# Adjustment of strain along [010] under uniaxial stress to reach a set volume per atom for Sc7InN8 (C2/m)

The question was at which strain along [010] under uniaxial stress the volume per atom of Sc7InN8 (C2/m) would be 11.46 Å³, with a tolerance of 0.01 Å³. It was answered by runs with PET-OMAD-S in UPET. At no setting other than 0, +0.75, +1.5 and +2.25 % was a run possible.

The run at 0 % came first and gave 11.32 Å³. The value so far was too low. Since stretching a crystal usually gives it more volume, the next run used +0.75 %, which gave 11.37 Å³. From the last two runs, a linear estimate placed the target at roughly +2.10 %. The nearest setting available was +2.25 %, which gave 11.46 Å³. This met the tolerance, and the search stopped after three runs.